Screening crystals that contain palladium for a given net spin moment per atom

The question is which of 12 crystals that contain palladium has a net spin moment per atom within 0.04 μB of 0.53 μB. Calculations with WC in SIESTA 5.4.2 are made for one candidate after another. The crystal structures had been relaxed with PBE before these calculations. Earlier calculations give the density of states near the Fermi level of every candidate. These values are collected in the table below.

| candidate | structure | DOS within 0.2 eV of the Fermi level (states/eV per atom) |
|---|---|---|
| MnPd | R-3m | 0.72 |
| FeNiPdPt | Pmmm | 0.80 |
| Ni3Pd | Cu3Au type | 1.71 |
| NiPd | R-3m | 1.67 |
| Ni3Pd | P-6m2 | 2.10 |
| FeCoNiPd | Pmmm | 0.79 |
| NiPd5 | P-3m1 | 1.74 |
| MnAlNiPd | P4mm | 0.53 |
| CoNi3Pd2 | Amm2 | 1.38 |
| CoNiPdPt | Cmmm | 1.23 |
| Ni2Pd | Immm | 1.71 |
| Co3Pd | P-6m2 | 1.03 |

Earlier results for crystals that contain palladium point to a relation between density of states near the Fermi level and net spin moment per atom. A higher density of states near the Fermi level mostly comes with a smaller net spin moment per atom. The search is guided by this relation.

The first candidate, FeNiPdPt, gives 1.17 μB. Since the result is too high, CoNi3Pd2 is chosen next for its higher density of states near the Fermi level of 1.38 states/eV per atom. It yields 0.77 μB. A straight line through the last two points indicates a density of states near the Fermi level of about 1.73 states/eV per atom, and NiPd5, whose density of states near the Fermi level of 1.74 states/eV per atom is the nearest among the rest, returns 0.39 μB. Line through the last two results: density of states near the Fermi level ≈ 1.61 states/eV per atom. Nearest candidate left is NiPd at 1.67 states/eV per atom. It gives 0.51 μB. The target was 0.53 μB, and this result lies within the tolerance. This crystal is therefore the one that was sought.